## Control of the band gap of PbS (rock salt) through the biaxial strain in the (001) plane

We sought the biaxial strain in the (001) plane at which the band gap of PbS (rock salt) reaches 0.641 eV, within 0.006 eV. The band gap was calculated with revPBE in FLEUR. Structural relaxation had been done with PBE before these calculations. Only 0, +0.75, +1.5 and +2.25 % are available as settings for the runs.

A first calculation at 0 % yields 0.553 eV.
The result of the first run was too low. That run used a setting at the end of the range, so only one side was left to search. With +1.5 %, the value was 0.628 eV.
The value moved toward the target but did not reach it. The next run, at +2.25 %, gives 0.657 eV.
Neither +1.5 % nor +2.25 % gives a result within the tolerance, although the two settings are neighbours and the target of 0.641 eV lies between their results. The best result is 0.628 eV, for +1.5 %. A straight line through both results reaches the target at roughly +1.84 %.